The aim is to find, among 11 films with (010) faces, a crystal whose surface energy is within 0.040 J/m² of 0.584 J/m². Each candidate is calculated in turn with PBE in VASP. Earlier calculations give the following values of mean nearest-neighbour distance for the candidates.

```
candidate        crystal structure    film  mean nearest-neighbour distance (Å)
Ga4As3P(010)                    Cm  10.1 Å                               2.4209
CsRbAu2Se2(010)               Amm2   7.2 Å                               2.8072
Nb2WCN2(010)                  Amm2   4.4 Å                               2.1273
Si4GeC(010)                     Cm   5.4 Å                               2.0547
TiGeO4(010)                   Cmmm   6.5 Å                               1.8584
GaIn2SbAs2(010)               Imm2   6.5 Å                               2.6024
CuAuSn8(010)                  C222   5.9 Å                               2.7648
Al4GaSb4As(010)                 Cm   4.3 Å                               2.5601
Cd3TeSeS(010)                 Imm2   6.6 Å                               2.6212
Ga3AsP2(010)                  Imm2   5.9 Å                               2.3883
KSb(010)                    P2_1/c  14.2 Å                               3.2058
```

Earlier results for films with (010) faces show that those with a larger mean nearest-neighbour distance mostly have a lower surface energy, which guides the choice.

1. The search begins with Al4GaSb4As(010), with a surface energy of 0.445 J/m².
2. Since the result is too low, we turn to a smaller mean nearest-neighbour distance and take Ga4As3P(010) (2.4209 Å). It gives 0.596 J/m².

This is the crystal sought, and the search ends.